Screening crystals of space group Pmmm for a target volume per atom

Among 11 crystals of space group Pmmm, we look for a volume per atom of 16.38 Å³, allowing 0.80 Å³. Candidates are calculated one after another with PET-OMat-S in UPET. The candidates and their known mean atomic mass are as follows.

\begin{tabular}{lr}
\hline
candidate & mean atomic mass (u) \\
\hline
CdPb3Te3Se & 149.5 \\
TaRuO4 & 57.7 \\
WSi2GeO8 & 36.7 \\
Pb4TeSe2S & 143.3 \\
Sn4TeSe2S & 99.1 \\
Al2Ni3Pt3 & 101.9 \\
TiAl2W & 71.4 \\
YAl2InN4 & 39.2 \\
Ti3NbGe4 & 65.9 \\
Ge4TeSe2S & 76.0 \\
SnPb3TeSe2S & 132.2 \\
\hline
\end{tabular}

We are guided by a trend from earlier results for crystals of space group Pmmm: a higher mean atomic mass mostly comes with a larger volume per atom. Starting with Ge4TeSe2S, we obtain a volume per atom of 23.19 Å³. The value is above the target. The next candidate should have a lower mean atomic mass. YAl2InN4 has 39.2 u, and it gives 11.58 Å³. By a linear estimate the target lies at a mean atomic mass of about 54.4 u. TaRuO4 (57.7 u) is the nearest candidate left and gives 11.44 Å³. Against expectation, TaRuO4 moved the result away from the target. The mean atomic mass is clearly only part of the picture, and we continue. Since the value falls short, we try TiAl2W, whose mean atomic mass is higher at 71.4 u. It gives 15.71 Å³. The search ends here, since this crystal is the one that matches 16.38 Å³.